# RbBr (CsCl type): biaxial strain in the (001) plane required for a given density

Problem: at which biaxial strain in the (001) plane does the density of RbBr (CsCl type) reach 4.52 g/cm³, within 0.01 g/cm³? Calculations with LDA in ABINIT answer this. Runs can be carried out at -2, -1, 0, +1 and +2 % and at no other setting.

At 0 %, the first run yields 4.40 g/cm³.

The current result is too low. It is known that stretching a crystal usually lowers its density. The search therefore moves to -1 %, which yields 4.46 g/cm³.

From the last two runs, a straight line puts the target near -2.0 %. Taking the closest setting, -2 %, gives 4.53 g/cm³.

With 4.53 g/cm³ at -2 %, the condition is fulfilled after three runs.